### Looking through crystals that contain indium for a given minimum direct gap

Here we search among 13 crystals that contain indium for one with a minimum direct gap of 3.99 eV, within 0.20 eV. Each candidate is calculated in turn with rSCAN in GPAW 26.7.0. The calculations start from structures that had already been relaxed with PBEsol.

The mean atomic mass needs no new calculation. The values for all candidates are these:

| candidate | structure | mean atomic mass (u) |
|---|---|---|
| GaInS2 | Pmn2_1 | 62 |
| ScAl2InO6 | R3 | 31 |
| In3BiO6 | R3 | 65 |
| AlGaIn2S6 | P-6m2 | 52 |
| Al3InAs4 | P-43m | 62 |
| GaInCu2Se4 | I-4 | 78 |
| AlInO3 | P6_3/mmc | 38 |
| GaInSbAs | P3m1 | 95 |
| Sc2GaInO6 | R3 | 37 |
| Al2Ga3InP6 | P-4m2 | 47 |
| AlInP2 | P-4m2 | 51 |
| Sc3InO6 | Cm | 35 |
| ScAl2InSe6 | R3 | 69 |

Among crystals that contain indium, a higher mean atomic mass has mostly gone together with a smaller minimum direct gap in earlier results. This helps us decide which candidate to try.

1. Starting with AlGaIn2S6, we get 0.82 eV.
2. That is too low, so next comes a crystal with a lower mean atomic mass: ScAl2InO6, whose mean atomic mass is 31 u. It gives 4.50 eV.
3. Going by a linear estimate through the last two results, the target lies at a mean atomic mass near 34 u. Among the remaining crystals, Sc3InO6 is closest with 35 u, and it gives 4.38 eV.
4. A linear estimate from the last two results places the target near a mean atomic mass of 48 u. The closest remaining candidate is Al2Ga3InP6, at 47 u, which gives 1.75 eV.
5. Drawing a straight line through the last two points, we expect the target at a mean atomic mass of roughly 37 u. Sc2GaInO6, with 37 u, is nearest among those left. Its result is 4.08 eV.

With this result inside the tolerance, the search has found its crystal after five runs.